We search 12 crystals that contain carbon for a bulk modulus of 192.42 GPa, within 8.00 GPa, calculating one candidate at a time with PBE in the unnamed plane-wave code.

Earlier calculations already give the volume per atom of each candidate, so we list them here.

```
candidate   structure  volume per atom (Å³)
ScNbC2           R-3m                 11.78
Si3C            P-4m2                 14.87
SiC              Imm2                 10.71
Si4Ge4SnC        Imm2                 20.64
TiZnTeC           R3m                 19.83
TiSi8SnC10        R3m                 11.32
K4GeCS6         P-62m                 29.33
HfTa2C3          Immm                 11.60
ScC         rock salt                 12.83
CdCO3            R-3c                 12.00
GePb4C3         P-43m                 22.51
Zr2CN          P4/mmm                 12.58
```

Earlier results for crystals that contain carbon show that those with a larger volume per atom mostly have a lower bulk modulus. We use that to pick which candidate to try. Our first calculation, for K4GeCS6, gives a bulk modulus of 17.94 GPa. That lands too low. We choose TiZnTeC, which has a smaller volume per atom of 19.83 Å³, and get 45.38 GPa. That is too low, so we pick a crystal with a smaller volume per atom: SiC, at 10.71 Å³, which gives 197.40 GPa. With 197.40 GPa, SiC meets the target of 192.42 GPa, and we stop.